For Si3GeSn2 (Imm2), the strain along [001] under uniaxial stress is adjusted until the volume per atom comes to 24.761 Å³, within 0.020 Å³. The volume per atom is calculated with SCAN in VASP. Runs are available only at -1.6, -0.8, 0, +0.8 and +1.6 %.

The search starts at 0 %. The result is 24.849 Å³.

So far the result is too high. Because stretching a crystal usually gives it more volume, the search moved to −1.6 %. That run gave 24.682 Å³.

A linear estimate from the last two runs puts the target near −0.84 %. The closest setting is −0.8 %, which gives 24.764 Å³.

No further runs are needed. The tolerance is met.